Which of the crystals that contain iron has the wanted volume per atom?

We look for a crystal among 13 crystals that contain iron whose volume per atom is 11.94 Å³, within 0.09 Å³. The volume per atom is calculated with EAM, using LAMMPS, for one candidate after the other.

The following table shows the known mean atomic mass of each candidate.

```
candidate	structure	mean atomic mass (u)
Fe2CoNi4Pt	Pmmm	75.1
Fe2CoNi5	Pmmm	58.0
AlFeCo3Pd3	P-4m2	72.4
AlFeNi6	P4/mmm	54.4
TaFe3	Fm-3m	87.1
FeMo	P4/nmm	75.9
FeCoNi4Pt3	Cm	103.9
Fe3Co3Ni2	P2/c	57.7
Fe5Co3Ni2	Cmmm	57.3
Fe4CoNiPt2	R3m	91.4
FeCo2Ni	C2/m	58.1
FeNi2	cubic Laves	57.7
FeCo4	I4/mmm	58.3
```

We can narrow the search with a trend seen in earlier results for crystals that contain iron: those with a higher mean atomic mass mostly also have a larger volume per atom.

We begin with Fe4CoNiPt2. Its volume per atom comes out as 11.66 Å³.

Since the result is below the target, we look for a higher mean atomic mass. FeCoNi4Pt3, at 103.9 u, gives 11.93 Å³.

With a result this close to 11.94 Å³, this crystal is the answer, found after two runs.